This memo covers a search through 14 crystals of space group Fm-3m for a band gap of 2.14 eV, with a tolerance of 0.30 eV. I run PBE calculations in GPAW 26.7.0 on one candidate at a time. All structures used here had already been relaxed with LDA. The mean atomic mass is already known for every candidate and is listed below.

```
candidate  mean atomic mass (u)
Li6CdCl8                     29
Li6MgCl8                     23
Li6ZnCl8                     26
TaPb2BiO6                    90
Li6NiCl8                     26
CaLi6Cl8                     24
Sr2ZrTiO6                    41
Ba2TaBiO6                    76
K2SiF6                       24
Zn6WO8                       47
FeCoPb2O6                    63
Ba2SbAsS6                    66
Ba2BiSbS6                    80
Ba2ZrTiO6                    51
```

Earlier results for crystals of space group Fm-3m show that those with a higher mean atomic mass mostly have a smaller band gap. This relation guides the choice among the candidates. Starting with Zn6WO8, I obtain a band gap of 0.00 eV. Since the result is below the target, I picked a crystal with a lower mean atomic mass: Li6ZnCl8, at 26 u. It gives 4.57 eV. From the last two runs, a straight line reaches the target at a mean atomic mass of about 37 u. I took Sr2ZrTiO6 (41 u), the nearest one left, and got 2.57 eV. After three runs, I have no candidate to propose. The results and the rule I followed point to a mean atomic mass between 41 u and 47 u for the wanted crystal, yet every untried candidate lies outside that range. Of the crystals computed, Sr2ZrTiO6 came closest, with 2.57 eV.